Out of 12 crystals of three elements, one is sought whose bulk modulus equals 72.12 GPa within 6.00 GPa. The bulk modulus is computed candidate by candidate with PET-OMat-S+D3(BJ) in UPET.

The mean nearest-neighbour distance of every candidate is known from earlier calculations. The following table collects these values.

\begin{tabular}{lrr}
\hline
candidate & structure & mean nearest-neighbour distance (Å) \\
\hline
BiSbSe3 & R3m & 2.8627 \\
Ge3Sn3N8 & P-6 & 1.9076 \\
Zn2TeSe & R3m & 2.4995 \\
Sc4InN5 & I4/mmm & 2.2238 \\
InHO2 & Pa-3 & 1.4624 \\
Zn3HgS4 & P3m1 & 2.3518 \\
HfTiS4 & P-3m1 & 2.4786 \\
HgPbTe2 & R3m & 2.8965 \\
Ga2InP3 & P3m1 & 2.3835 \\
Bi2SeS2 & Pm & 2.7967 \\
ZrZnI6 & R3 & 2.8446 \\
Y3Sc4N7 & C2/m & 2.2796 \\
\hline
\end{tabular}

Among crystals of three elements, a larger mean nearest-neighbour distance mostly goes with a smaller value of the bulk modulus, according to earlier results. The search uses this relation. The search starts with Bi2SeS2, which gives 32.59 GPa. The target lies above this value. The next crystal should have a smaller mean nearest-neighbour distance, and HfTiS4, at 2.4786 Å, is chosen. Its result is 42.13 GPa. A straight line through the last two results puts the target at a mean nearest-neighbour distance of about 1.4786 Å. Of the remaining candidates, InHO2 comes nearest, with 1.4624 Å. It gives 156.95 GPa. Drawing a straight line through the two latest results gives a mean nearest-neighbour distance of roughly 2.2132 Å. Among those left, Sc4InN5 lies nearest, at 2.2238 Å. It yields 195.93 GPa. Contrary to the expected trend, Sc4InN5 takes the value further from the target. This shows that the mean nearest-neighbour distance is not the only factor. The search continues. Since the result is too high, a candidate with a larger mean nearest-neighbour distance is chosen. Ga2InP3 has a mean nearest-neighbour distance of 2.3835 Å and gives 74.34 GPa. Ga2InP3 meets the target with 74.34 GPa. The search needed five runs.